## Strain along [100] under uniaxial stress and the uniaxial stress of Si2Ge (C2/m)

Calculations with Tersoff in LAMMPS show at which strain along [100] under uniaxial stress the uniaxial stress of Si2Ge (C2/m) comes to 2.054 GPa, within 0.400 GPa. The calculations can be done at -3, -1.5, +1.5 and +3 % only.

We start at −3 %. The result is −4.142 GPa.
The value so far is too low. It is known that more stretching needs more tensile stress. The next run therefore used −1.5 % and gave −2.115 GPa.
A linear estimate from the last two runs points to about +1.6 %. We run the closest setting, +1.5 %, and get 2.116 GPa.
This is within the tolerance, and the search ends.